Finding the pressure at which TiMoN2 (P6_3/mmc) reaches a wanted lattice parameter c

At which pressure does the lattice parameter c of TiMoN2 (P6_3/mmc) reach 10.962 Å, within 0.006 Å? We answer this with PBEsol calculations in VASP. Runs can be performed at 0, 4, 8, 12 and 16 GPa, but not at any intermediate setting.

We start at 0 GPa, which gives 11.085 Å. Given that pressure usually shortens the lattice parameters, we step from a result that is too high to 8 GPa. There we find 11.020 Å. By a linear estimate the target lies near 15.1 GPa. The nearest setting we can use is 16 GPa, which gives 10.961 Å. This matches the target of 10.962 Å within the tolerance, so the search ends.